The task is to find the biaxial strain in the (001) plane at which the volume per atom of MoSiC2 (P-4m2) reaches 11.79 Å³, within 0.02 Å³. Calculations with LDA in SIESTA answer this. Calculations are available only at 0, +1, +2 and +3 %.

Run 1 is at +3 % and gives 11.90 Å³. A result that is too high calls for a change of setting. The change is chosen because stretching a crystal usually gives it more volume. +2 % is taken next. It yields 11.78 Å³. This is within the tolerance. The search ends here. An exact value of 11.79 Å³ corresponds to about +2.08 %, by interpolation between the runs.